**Finding the share of Ge replaced by Sn at which GeBiSbSe4 (single layer) reaches a set mean nearest-neighbour distance**

Aim of these runs: find the share of Ge replaced by Sn at which the mean nearest-neighbour distance of GeBiSbSe4 (single layer) comes to 2.8275 Å within 0.0005 Å. Method: MACE-MPA-0, program: MACE 0.3.16. I can only run the calculations at 0, 33.3, 66.7 and 100 %.

I start at 66.7 %, which gives 2.8337 Å. Too high. With a single run I cannot tell the direction, so I make a second run at 100 %, which gives 2.8701 Å. The last step went the wrong way. At 0 %, on the opposite side, I get 2.8264 Å. With the target between the values at 0 % and 66.7 %, I pick 33.3 % between them. It gives 2.8276 Å. That is inside the tolerance, and I need no further runs.